At which strain along [100] under uniaxial stress does the band gap of Al2Ga4As3P3 (Pm) come to 1.03 eV, within 0.01 eV? This is determined from PBEsol+D3(BJ) calculations carried out in SIESTA. The calculations were performed on structures relaxed beforehand with r2SCAN. Calculations can be carried out only at 0, +1.2, +2.4 and +3.6 %.

A first calculation at +3.6 % gives 0.95 eV. The search began at an extreme of the available settings. The value obtained there was too low, which leaves only settings on one side. Of these, +2.4 % is taken next and gives 1.03 eV. With this result inside the tolerance, the search ends.